# Finding the share of As replaced by Sb that gives ZnSiAs2 (I-42d) a chosen lattice parameter a

At which share of As replaced by Sb does the lattice parameter a of ZnSiAs2 (I-42d) reach 5.77 Å, within 0.02 Å? Calculations with PBEsol in the unnamed plane-wave code answer this. A run can be set up at 0, 25, 50, 75 and 100 %, but not at any other setting.

The search starts at 75 %. The result is 5.92 Å. That is too high. One run does not show which way to go, so a second run is made at 100 %. It gives 6.03 Å.

By a linear estimate from the last two runs, the target lies at about 41 %. The next run uses the nearest setting, 50 %, and gives 5.81 Å. The direction was right, but the step was too short. Going further to 25 % gives 5.70 Å. No available setting meets the target. The neighbouring settings 25 % and 50 % give results on either side of 5.77 Å, but both miss the tolerance. Closest is 50 %, at 5.81 Å. Linear interpolation puts the target at about 41 %.